Finding a crystal with a wanted minimum optical phonon frequency among crystals of space group Pmm2 that contain silicon

Which of these 11 crystals of space group Pmm2 that contain silicon reaches a minimum optical phonon frequency of 118 cm⁻¹, to within 4 cm⁻¹? To find out, we run PBE calculations in VASP, one crystal after another.

Earlier calculations give the volume per atom of all candidates, collected in the following table.

| candidate | volume per atom (Å³) |
|---|---|
| Si3Ge4Sn | 23.654 |
| SiSn | 27.578 |
| Si7Sn | 22.054 |
| SiGe2Sn | 25.853 |
| WMoSiN | 12.951 |
| TaSiSnC | 17.063 |
| CoNiSiGe | 12.294 |
| SiC | 10.742 |
| ZrTiSi2 | 16.387 |
| VNi2Si | 11.662 |
| Si7Ge | 20.787 |

Among crystals of space group Pmm2 that contain silicon, a larger volume per atom has mostly gone with a lower minimum optical phonon frequency in earlier results, and the search uses this to choose candidates. The first candidate is SiC, and its minimum optical phonon frequency comes out at 182 cm⁻¹. Too high, so we pick a candidate with a larger volume per atom. Si7Ge has 20.787 Å³ and gives 111 cm⁻¹. Below target. Going to a smaller volume per atom, we calculate TaSiSnC (17.063 Å³) and get 75 cm⁻¹. The result for TaSiSnC moved away from the target, against the rule of thumb, so volume per atom is clearly not the only thing that matters. Since we fell short, the next choice is VNi2Si, with a smaller volume per atom of 11.662 Å³. Its result is 119 cm⁻¹. This crystal meets the target within the tolerance. The search took four runs in total.